### Strain along [010] under uniaxial stress as a handle on the mean nearest-neighbour distance of ZnCdSeS (Pmm2)

Which strain along [010] under uniaxial stress gives ZnCdSeS (Pmm2) a mean nearest-neighbour distance of 2.4514 Å, within 0.0008 Å? Calculations with Stillinger-Weber in LAMMPS will tell us. Here the choice is fixed in advance: a run is possible at 0, +1.2, +2.4 and +3.6 % and at no other setting.

At 0 %, the first calculation comes out at 2.4461 Å.

So far the result is too low. We know that stretching a crystal usually moves its atoms apart. That points us to +1.2 %, which comes out at 2.4510 Å.

That is within the tolerance, so we stop.